The task is to find, among 16 crystals that contain lutetium, a crystal whose minimum direct gap is 1.90 eV within 0.20 eV. Each candidate is computed in turn with r2SCAN in VASP 6.6.1. The table gives the known mean atomic mass of the candidates.

```
candidate   structure  mean atomic mass (u)
LuBi2ClO4      P4/mmm                  86.5
LuVO4          I4_1/a                  48.3
CsLuC2O6         C2/c                  42.8
LuNbPb2O6      P4/mmm                  77.8
Lu2Zr2O7        Fd-3m                  58.6
CsLuBr2Cl2        R3m                  89.8
Lu3AsSe3          R3m                 119.5
LuCuSeS        I4_1md                  87.4
LuTaO4             Pc                  70.0
LuCdCuAs2        P3m1                 100.2
Lu3YNi4Sb4      P-43m                 111.3
LuGaO3           C2/m                  58.5
LuScAl2O6          R3                  37.0
LuBO3            R-3c                  46.8
LuYSi2O7         C2/m                  39.3
LuSc2AlN4       I-4m2                  43.5
```

Here we rely on earlier results for crystals that contain lutetium, in which a higher mean atomic mass mostly goes together with a smaller minimum direct gap.

The first candidate is LuCdCuAs2, whose minimum direct gap comes out as 0.78 eV. To bring the value up, the next candidate has a lower mean atomic mass: LuBi2ClO4 (86.5 u). It returns 2.04 eV. With this crystal the search ends after two runs.